At which biaxial strain in the (0001) plane does the density of AlBPN (P-6m2) reach 2.27 g/cm³, within 0.01 g/cm³? We answer this with PBE+D3 calculations in VASP. The choice is restricted to the settings -2, -1, 0, +1 and +2 %, since runs are possible at these values only.

We start at 0 %, which gives 2.31 g/cm³.

So far the value is too high. Since stretching a crystal usually lowers its density, the next run moves to the side that this points to, with +2 %, and gives 2.22 g/cm³.

A linear estimate through the two most recent results points to about +0.9 %. At +1 %, the nearest setting available, we get 2.27 g/cm³.

With the result inside the tolerance around the target of 2.27 g/cm³, the search is complete.